The goal is to find, among 11 crystals that contain nitrogen, a crystal with a Young's modulus of 339.12 GPa. A deviation of 10.00 GPa is accepted. The Young's modulus of each candidate is computed separately with PET-OMat-S in UPET 0.3.1.

Earlier calculations provide one volume per atom per candidate. The table lists these values.

```
candidate	structure	volume per atom (Å³)
Mg3Zn3Ga4N8	C2	12.222
Ta5NbN6	Cm	11.596
Si5GeN8	R-3m	8.717
Nb3GeN	Cmcm	14.813
Nb3CN2	Amm2	11.932
Zr3HfN4	Cmmm	12.019
VMoN2	Imm2	9.404
Nb6CN5	P2/m	11.167
TaMn6PtN2	P4/mmm	11.406
HfTiNbN3	P3m1	10.810
HfVN2	P4/mmm	10.523
```

Within crystals that contain nitrogen, the volumes per atom and Young's moduli from earlier results mostly move in opposite directions. A larger volume per atom thus points to a lower Young's modulus. This guides which candidate is tried next.

1. The calculation for Mg3Zn3Ga4N8 comes first. It yields 110.32 GPa.
2. The target is higher than this result. A candidate with a smaller volume per atom is therefore chosen. VMoN2, at 9.404 Å³, gives 523.19 GPa.
3. From a linear estimate through the last two points, the target lies at a volume per atom of about 10.660 Å³. HfVN2, at 10.523 Å³, comes closest and returns 336.76 GPa.

This crystal meets the requirement. The search ends after three runs.